Among 8 crystals that contain cadmium, we seek one whose band gap is 2.55 eV within 0.10 eV, calculating candidates one by one with LAK in VASP. Geometries come from a separate, earlier relaxation with r2SCAN. Known values of mean atomic mass for the candidates are as follows.

| candidate | structure | mean atomic mass (u) |
|---|---|---|
| ScAlCdTe4 | I-4 | 99.25 |
| Cs2CdSeSO6 | R3m | 53.20 |
| Cd2SnSe2S | I4mm | 88.92 |
| CdSiP2 | I-42d | 50.61 |
| TiCd2SnO6 | R3 | 48.74 |
| CdSnO3 | C2/m | 55.82 |
| CdPb2Te2Se | I4/mmm | 143.50 |
| Cd6Sb3As | R-3m | 111.47 |

For crystals that contain cadmium, earlier results link a higher mean atomic mass with a smaller band gap in most cases, which indicates where to look next.

Cs2CdSeSO6 comes first and gives 4.02 eV. Since the result exceeds the target, the next choice is Cd2SnSe2S, whose mean atomic mass of 88.92 u is higher. It yields 0.00 eV. A linear estimate from the last two results places the target near a mean atomic mass of 66.26 u. The closest remaining candidate is CdSnO3 (55.82 u), which yields 1.36 eV. The results so far, read with the rule that directed the search, narrow the mean atomic mass of the wanted crystal to the range from 53.20 u to 55.82 u. No candidate not yet computed falls within it, so the search ends here after three runs. The best approach to the target of 2.55 eV was 1.36 eV, obtained for CdSnO3.